The aim of this experiment is to find the share of S replaced by O at which CaS (rock salt) has a longitudinal speed of sound of 6.581 km/s, with a tolerance of 0.070 km/s. The runs use PBE in VASP 6.6.1. Within this protocol, a run can be made at each of 0, 25, 75 and 100 %, and at no setting outside this list.

Run 1 is made at 100 %. It gives 7.902 km/s. The value obtained at the extreme setting used first is too high. This leaves only the settings on one side to be examined, beginning with 75 %, for which the calculation gives 7.384 km/s. Assuming a straight-line dependence through the last two runs, the target would be met at about 36 %. At 25 %, the nearest available setting, the result is 6.761 km/s. A linear estimate from the last two points puts the target near 11 %, so the run is made at 0 %, the closest setting available, and gives 6.554 km/s. The deviation from the target is now within the tolerance. The search therefore ends after four runs.